A Debye temperature of 227 K, within 10 K, is wanted from one of 13 crystals that contain lanthanum. Calculations with MACE-MPA-0 in MACE test the candidates one after another.

Earlier calculations give the volume per atom of each candidate:

```
candidate,structure,volume per atom (Å³)
La3Rh3Sn2Sb,Amm2,23.28
LaNiPd4,Cmmm,18.17
LaZrN2,R-3m,14.71
NaLaRu2O6,P4/mmm,12.50
LaLu2AlO6,Pmn2_1,13.33
LaLuBiP,R3m,28.36
LaYBr3Cl3,P-6,28.21
ThLaZn4,Pmma,22.10
La2AlRuO6,Fm-3m,11.86
La2ReO5,P4/n,14.94
La3Au3As4,I-43d,24.29
CaLaAl2O6,Fm-3m,10.91
RbLaRu2O6,P4/mmm,12.90
```

In crystals that contain lanthanum, a larger volume per atom tends to come with a lower Debye temperature. Earlier results show this, and it steers the next pick.

La3Au3As4 is tried first. Its Debye temperature is 191 K.

The result falls short of the target, so a smaller volume per atom is needed. ThLaZn4 has 22.10 Å³ and gives 224 K.

The target was 227 K, and this crystal meets it. We stop after two runs.